To find which of 12 crystals of space group P3m1 reaches a Fermi velocity of 2.83 ×10⁵ m/s within 0.10 ×10⁵ m/s, we ran LDA calculations in FLEUR, one candidate at a time. The crystal structures had been relaxed with PBE before these calculations.

The table below gives the known mean atomic mass of each candidate.

```
candidate  mean atomic mass (u)
FeCo2Ni                   58.10
HfNbN2                    74.85
AlCoAg                    64.59
SiGeSn2                   84.53
GaAgO2                    52.40
ZrWGe                    115.90
GaAuO2                    74.67
Co2AgIr                  104.49
ZrWSi                    101.05
CoCuPd                    76.30
ZrMoCN                    53.30
ZrWC                      95.69
```

The choice followed earlier results for crystals of space group P3m1, in which a higher mean atomic mass was mostly accompanied by a higher Fermi velocity.

The first candidate was CoCuPd, and its Fermi velocity came out as 3.04 ×10⁵ m/s. This was too high, so a crystal with a lower mean atomic mass came next: GaAuO2, whose mean atomic mass is 74.67 u. It gave 1.30 ×10⁵ m/s. Since the result was too low, we chose HfNbN2, with a higher mean atomic mass (74.85 u). Its result was 2.83 ×10⁵ m/s. This crystal met 2.83 ×10⁵ m/s, which ended the search after three runs.